Aim of this series: pick out, from 12 crystals that contain oxygen, a crystal with a density of 6.342 g/cm³ within 0.090 g/cm³, calculating one candidate at a time with PET-OMat-S in UPET.

Listed below is the mean atomic mass of each candidate, known in advance.

```
candidate	structure	mean atomic mass (u)
SiGe3O8	P2	31.16
ScTi2BiO6	R3	44.57
LaYO3	C2/m	55.16
Ti2SiGeO8	Imm2	27.04
Mg2ZnCdO4	R3m	36.30
SnO2	P4_2/nmc	50.24
FeSbO3	R3m	45.12
La2CrO6	I-42m	47.31
Ba2NbInO6	P4/mmm	57.84
Li4GeO4	P-1	18.27
Ba2SrTi3O9	P4mm	43.32
TiSiO4	I4_1md	23.32
```

Earlier results for crystals that contain oxygen showed that those with a higher mean atomic mass mostly had a higher density. This guided the choice of candidates.

Started with Ti2SiGeO8, which gave 4.585 g/cm³.

Result too low. Moved to a higher mean atomic mass with La2CrO6 (47.31 u): 4.907 g/cm³.

Too low, so a crystal with a higher mean atomic mass was taken next: Ba2NbInO6 (mean atomic mass 57.84 u). It gave 6.393 g/cm³.

That matched the target of 6.342 g/cm³ within the tolerance, and the search among crystals stopped here.